The question for Re (hcp) is which strain along [1-100] under uniaxial stress puts its volume per atom at 14.976 Å³, allowing 0.010 Å³ either way. We find out with PBE calculations in VASP 6.6.1. The settings available for the runs were -1.6, -0.8, 0, +0.8 and +1.6 %, and no others.

The search begins at 0 %, with a result of 14.933 Å³. The value so far is too low. Since stretching a crystal usually gives it more volume, the next setting should lie on the side that corrects this, so we try +0.8 %, which gives 14.982 Å³.

That is close enough to the target of 14.976 Å³, and the search stops after two runs. If we interpolate between the runs, a value of exactly 14.976 Å³ would lie near +0.702 %.